Calculations with PBE in GPAW 26.7.0 were run to find the strain along the line at right angles to a shortest lattice vector under uniaxial stress that brought the film height of GeBi2Te2S2 (single layer) to 10.78 Å within 0.01 Å. Only the settings 0, +0.8, +1.6 and +3.2 % were available for runs.

A first calculation at 0 % returned 10.87 Å. The initial setting was at one end of the range, and the result was too high. All remaining candidates lay on one side of it. The next run used +1.6 % and gave 10.83 Å. A straight-line estimate through the last two results gave roughly +3.60 %. Rounded to the nearest available setting, +3.2 %, this yielded 10.78 Å. This was within the tolerance, and the search ended after three runs.

All runs from the steps above were collected in the table below, earliest first.

| strain (%) | height (Å) |
|---|---|
| 0 | 10.87 |
| 1.6 | 10.83 |
| 3.2 | 10.78 |